### Which of the crystals of space group Cmmm that contain oxygen has the bulk modulus we are after?

We are looking for a crystal with a bulk modulus of 90.93 GPa, within 5.00 GPa, among 9 crystals of space group Cmmm that contain oxygen. The bulk modulus of each candidate is calculated with PET-OMat-S in UPET, one by one. The table below collects the volume per atom of each candidate, taken from earlier calculations.

```
candidate  volume per atom (Å³)
ReW2S6O3                  22.82
W2TeS6O3                  23.40
TaV4FeO12                 10.70
HfGeO4                    11.26
NbCrO4                    11.39
Nb3VO8                    12.08
HfSnO4                    12.68
HfSiO4                    10.34
VGaO4                     10.33
```

Past results for crystals of space group Cmmm that contain oxygen point the way, since a larger volume per atom in these crystals has mostly come with a lower bulk modulus.

1. The first candidate is TaV4FeO12, with a bulk modulus of 216.82 GPa.
2. The value lies above the target. A crystal with a larger volume per atom should help, so ReW2S6O3 (22.82 Å³) is next, giving 92.08 GPa.

That matches the target of 90.93 GPa, so this crystal is the one the search was after.